PBE calculations in the unnamed plane-wave code are used to find, among 15 crystals that contain indium, one with an effective hole mass of 1.7 mₑ. A result within 0.1 mₑ counts as a match. Candidates are calculated one by one. The minimum direct gaps of the candidates come from earlier calculations. They are as follows.

```
candidate   structure  minimum direct gap (eV)
In2MoO6      P4_2/mnm                      0.9
Al3GaInAs5        R3m                      0.3
Sc5InN6          P2/m                      0.6
Al2InSbP2        P3m1                      0.4
AlGa2InO6          R3                      2.5
Sc3InN4         P-6m2                      1.2
YAlIn2N4           Cm                      0.9
Ga3In2N5           C2                      0.5
AlGa4In3N8         Pm                      0.6
Al3GaIn2P6       P3m1                      1.1
KIn2AgS4          I-4                      1.0
YGaIn2N4           Cm                      0.6
Y3In2N5          R-3m                      1.7
Ga5InAs3P3       P31m                      0.4
InB3O6             C2                      3.5
```

Among crystals that contain indium, those with a larger minimum direct gap mostly have a larger effective hole mass. The search uses this as a guide.

The search starts with AlGa4In3N8. The result is 0.2 mₑ.

The value falls short. Moving to a larger minimum direct gap, the next candidate is Y3In2N5 (1.7 eV). It gives 0.6 mₑ.

This is too low. A crystal with a larger minimum direct gap is next: AlGa2InO6, with 2.5 eV. It gives 1.7 mₑ.

The search ends with this crystal, after three runs. Its result is within the tolerance.